Setting the density of InMo3Se3 (P6_3/m) through the strain along [11-20] under uniaxial stress

At which strain along [11-20] under uniaxial stress does the density of InMo3Se3 (P6_3/m) come to 6.644 g/cm³, within 0.008 g/cm³? I answered this with calculations using PBE in VASP. Only -3, -1.5, 0, +1.5 and +3 % can be used as settings.

At +1.5 %, the first calculation yields 6.516 g/cm³.

At this point the result was too low. It is known that stretching a crystal usually lowers its density, so the next run used 0 % and gave 6.557 g/cm³.

Drawing a straight line through the two most recent results puts the target at roughly −3.2 %. The nearest setting I can use is −3 %. It gives 6.640 g/cm³.

This is within the tolerance of the target, so I stopped the search here.